## Which of the films that contain tellurium has the electron affinity we want

We're looking among 11 films that contain tellurium for one with an electron affinity of 3.503 eV, to within 0.030 eV. We work through them one by one, using r2SCAN in GPAW. Here is the band gap of each candidate, from earlier calculations:

```
candidate          crystal structure    film  band gap (eV)
BaTeO3(001)                   P2_1/m  13.5 Å          3.041
Cd2HgTe2Se(11-20)               P3m1   9.0 Å          1.363
InCuTe2(110)                   I-42d   6.7 Å          0.635
GeSnTe2(010)                      Cm   6.4 Å          0.665
Pb3TeSe2(001)                   Immm  19.8 Å          0.521
MgCdHgTe3(010)                  Imm2   9.2 Å          1.703
Cd3TeSe2(110)                 Cmc2_1   4.3 Å          2.548
CdTe(11-20)                 wurtzite  11.5 Å          1.928
CdSiTeC(11-20)                   R3m   3.9 Å          1.623
HgCdTe2(110)                  Pmc2_1  11.9 Å          1.131
SnTe(110)                  rock salt   4.5 Å          1.012
```

In films that contain tellurium, the trend from earlier results is that the electron affinity is mostly smaller where the band gap is larger. We'll let that guide the choice.

The first candidate is CdSiTeC(11-20), which gives 3.890 eV.

The value being too high, the search turns to CdTe(11-20), which has a larger band gap (1.928 eV). Its calculated value is 3.687 eV.

Since the result is above the target, we pick Cd3TeSe2(110) with its larger band gap of 2.548 eV. That gives 3.487 eV.

So the search stops here: this crystal is the one, found after three runs.